The target is a formation energy of -0.4040 eV/atom, within 0.0400 eV/atom, among 14 crystals that contain tungsten. Each candidate is calculated in turn with PBEsol, using VASP 6.6.1.

Known values of the mean nearest-neighbour distance from earlier calculations are collected for all candidates here.

| candidate | structure | mean nearest-neighbour distance (Å) |
|---|---|---|
| WMoN2 | R3 | 2.162 |
| TaWTe3S | Pm | 2.649 |
| W3Sb7 | Im-3m | 2.799 |
| InW6Sn | Pm-3 | 2.619 |
| ReW2Mo | Ama2 | 2.564 |
| NbW2Si5Sn | Cm | 2.626 |
| WMo | P3m1 | 2.691 |
| TaW2B6 | R-3m | 1.945 |
| HfTi3WC5 | R3m | 2.172 |
| ZrTa4W3C8 | R3m | 2.199 |
| NbW3 | Cu3Au type | 2.858 |
| Ti2Al9W | P4/mmm | 2.757 |
| TaW2N3 | Immm | 2.140 |
| ZnWN2 | P6_3/mmc | 2.131 |

Earlier results for crystals that contain tungsten show that those with a larger mean nearest-neighbour distance mostly have a higher formation energy. This guides the choice among the candidates. ReW2Mo comes first. Its formation energy is 0.0195 eV/atom. Too high a value calls for a smaller mean nearest-neighbour distance. The candidate ZrTa4W3C8, with 2.199 Å, is calculated next and gives -0.3772 eV/atom. Here the crystal that was looked for is found, and no further candidates are needed.